### Maximum zone-centre phonon frequency without LO shift of GaAlN2 (P-4m2) as a function of biaxial strain in the (001) plane

The aim of this series of runs is to find the biaxial strain in the (001) plane at which the maximum zone-centre phonon frequency without LO shift of GaAlN2 (P-4m2) reaches 740 cm⁻¹, within 3 cm⁻¹. Each run is a MACE-MPA-0+D3(BJ) calculation in MACE. The settings available for runs are -2, -1, 0, +1 and +2 %, and each run uses exactly one of them.

Starting at 0 %, the value obtained is 712 cm⁻¹. The result is too low, but one run cannot show which way the setting should change, so the next calculation is done at -2 %. It gives 740 cm⁻¹. That result lies close enough to the target of 740 cm⁻¹, and no further runs were needed.